Crystals of space group P4/mmm that contain nitrogen: selection by elastic constant C11

Among 15 crystals of space group P4/mmm that contain nitrogen, a crystal is sought whose elastic constant C11 equals 478.6 GPa, within 10.0 GPa. Each candidate is calculated in turn with SevenNet-0 in SevenNet. Earlier calculations give the volume per atom of each candidate, as listed below.

\begin{tabular}{lr}
\hline
candidate & volume per atom (Å³) \\
\hline
Sc2InBiN4 & 13.27 \\
Zn3BN3 & 10.54 \\
TiNbN2 & 10.38 \\
Sc3GaN4 & 11.04 \\
Mg6Cd2CN & 17.51 \\
TaNb2VN4 & 10.52 \\
Sc3InN4 & 11.82 \\
Sc2GaInN4 & 11.57 \\
ZrVN2 & 10.82 \\
Sc2AlInN4 & 11.30 \\
Ti2CN & 9.85 \\
ZrNbV2N4 & 10.41 \\
HfVN2 & 10.52 \\
Sr6TeCN2 & 26.52 \\
Cd2Fe6CN & 11.65 \\
\hline
\end{tabular}

Earlier results for crystals of space group P4/mmm that contain nitrogen show that those with a larger volume per atom mostly have a lower elastic constant C11, and this guides the choice. First in line is ZrVN2. Its calculated elastic constant C11 is 398.7 GPa. The value is below the target. Moving to a smaller volume per atom, the search turns to Ti2CN (9.85 Å³), which gives 475.9 GPa. Since its value falls within the tolerance, this crystal is the one sought.